This section looks for the strain along [001] under uniaxial stress that gives ZrTiO4 (Cmmm) a volume per atom of 11.265 Å³, allowing a tolerance of 0.010 Å³. The calculations were carried out with LDA in VASP 6.6.1. It should be said that runs could only be carried out at -1.5, 0, +1.5 and +3 %, and no intermediate settings were considered.

The first run, at +3 %, gives 11.398 Å³. It is known that stretching a crystal usually gives it more volume. As the result up to this point was too high, this pointed towards +1.5 %, which gave 11.346 Å³.

A straight line through the last two runs reaches the target at about -0.8 %. The nearest available setting is -1.5 %, which gives 11.236 Å³. With the target between the results for -1.5 % and +1.5 %, a run at 0 % was the obvious next step. It gives 11.292 Å³. Although 11.265 Å³ falls between the results for the adjacent settings -1.5 % and 0 %, neither result is within the tolerance, so no suitable setting was found. The best available is 0 %, which gives 11.292 Å³. A linear estimate between the two places the target at about -0.7 %.